The target was a shear modulus of 112.07 GPa, with a tolerance of 5.00 GPa, and the candidates were 13 crystals of space group C2/m. Each run used PET-MAD-S 1.6 in UPET and covered a single candidate. Each candidate's volume per atom had been calculated earlier. The values were as follows.

\begin{tabular}{lr}
\hline
candidate & volume per atom (Å³) \\
\hline
Ti2WSi6 & 13.7 \\
ZrMoN2 & 11.4 \\
Ac4AsPH4Br2 & 22.7 \\
Ge4Sn3Te7 & 29.2 \\
Ge8Te4Se3S & 24.2 \\
Ga2In3N5 & 11.4 \\
Hf3As4 & 21.5 \\
Sc2Al3InN6 & 10.2 \\
HfTiPt2S8 & 20.7 \\
Y2AlGe2Sn & 21.9 \\
Zr2Hf2CuAu & 19.9 \\
Ca4AsPI2 & 30.4 \\
TiWSi4 & 13.6 \\
\hline
\end{tabular}

Among crystals of space group C2/m, earlier results showed that the shear modulus was mostly lower where the volume per atom was larger. The search followed this trend.

The search started with ZrMoN2. Its shear modulus was 143.47 GPa. Being too high, the result led to the choice of Ti2WSi6, a crystal with a larger volume per atom of 13.7 Å³, which yielded 109.23 GPa. At 109.23 GPa, the result for Ti2WSi6 met the target, and two runs had been needed in all.